### Finding the pressure that gives LuMn4Al8 (I4/mmm) a chosen volume per atom

The question here is which pressure sets the volume per atom of LuMn4Al8 (I4/mmm) to 13.4 Å³, within 0.1 Å³, and we answer it with r2SCAN calculations in VASP. Only the settings 0, 2, 4 and 8 GPa are open to calculation.

We start at 0 GPa and obtain 14.1 Å³.

The value so far is too high. Since pressure lowers the volume per atom, the next run moves to 2 GPa, which gives 14.0 Å³.

The direction is right, but the step is too short. At 8 GPa, further along, the result is 13.5 Å³.

The value falls within the tolerance, and the search concludes here.